The goal is to find which of 8 crystals that contain gallium has a formation energy of −2.7546 eV/atom, within 0.1000 eV/atom. The formation energy is calculated with PBE in SIESTA, one candidate at a time.

Earlier calculations give the volume per atom for every candidate. We collect them in the following table.

\begin{tabular}{lrr}
\hline
candidate & structure & volume per atom (Å³) \\
\hline
Na6ZnGa2 & R-3m & 27.04 \\
Al2Ga2As3P & R3m & 23.38 \\
ScAl2GaO6 & R3 & 9.80 \\
Li3GaIn2O6 & C2/m & 10.85 \\
CsGaF4 & I-4m2 & 21.41 \\
Ga3AlN4 & P-43m & 11.58 \\
GaCuF4 & Cmmm & 13.17 \\
Ga4Sb3As & P3m1 & 28.96 \\
\hline
\end{tabular}

The choice of candidate follows earlier results. For crystals that contain gallium, the volume per atom and the formation energy mostly rise together. For the first run, I chose GaCuF4. Its calculated formation energy is −2.0373 eV/atom. The value lies above the target. A crystal with a smaller volume per atom is therefore next. This is ScAl2GaO6, at 9.80 Å³. The result is −2.7584 eV/atom. The result lies within the tolerance. This crystal is the answer, found after two runs.